The aim is to determine the number of layers at which the band gap of ZnGeBr6 (R3) reaches 1.414 eV to within 0.009 eV. The question is addressed through calculations with PBE+D3(BJ) in VASP. Runs were possible at 1, 2, 3 and 5 layers only, and the discussion below is confined to these settings.

A first run is made at 3 layers, yielding 1.376 eV.

The value lies below the target. To establish the direction of the dependence, the calculation is repeated at 5 layers, where the result is 1.299 eV.

Since the change went the wrong way, the setting is moved to the opposite side, to 2 layers. The result there is 1.414 eV.

As this value is within the tolerance of the target, the search is concluded, having required three runs in total.